For Ti2CN (R-3m), we seek the strain along [0001] under uniaxial stress at which the transverse strain comes to -0.19 % within 0.04 %, using PBEsol calculations in Quantum ESPRESSO 7.5. Calculations are available only at -1.6, -0.8, +0.8 and +1.6 %, so the answer must be chosen from these settings.

The search begins at -0.8 % with a value of 0.19 %. Because a crystal that is stretched in one direction usually shrinks across it, a value that is too high calls for a move to +1.6 %. That setting gives -0.35 %. The last two points, joined by a straight line, meet the target at roughly +0.89 %. The closest available setting is +0.8 %, with a result of -0.18 %. The search thus ends at +0.8 %, with -0.18 % after three runs.